Adjusting the biaxial strain in the (010) plane to reach a set mean nearest-neighbour distance in Zr3NbMo2N6 (Cm)

At which biaxial strain in the (010) plane does the mean nearest-neighbour distance of Zr3NbMo2N6 (Cm) come to 2.2176 Å, within 0.0010 Å? This was determined from PET-MAD-S 1.6 calculations performed in UPET. Runs are available at -1, -0.5, 0, +0.5 and +1 % and at no other settings.

The search started at +0.5 %, where the value obtained was 2.2135 Å.

The next setting, +1 %, was selected on physical grounds: the value so far was too low, and stretching a crystal usually moves its atoms apart. This run gave 2.2180 Å.

The search therefore converged at +1 %, with 2.2180 Å, after two runs.